A search over the biaxial strain in the (001) plane for a desired band gap in Cd3HgTe2Se2 (Pmm2)

The question considered here is which biaxial strain in the (001) plane brings the band gap of Cd3HgTe2Se2 (Pmm2) to 0.287 eV, to within 0.005 eV. It is answered by calculations in VASP with SCAN. Prior to these calculations, the crystal structures were relaxed with LDA. Runs were possible at -3, -2, -1 and 0 % only, and the discussion below is confined to these settings.

The first calculation, at 0 %, gives 0.355 eV. The value obtained at the extreme setting used first is too high. This leaves only the settings on one side to be examined, beginning with −1 %, for which the calculation gives 0.322 eV. From the last two runs, a linear estimate gives about −2.1 %. Of the available settings, −2 % lies closest, and it yields 0.289 eV. This is sufficiently close to the target value of 0.287 eV, and the search ends here.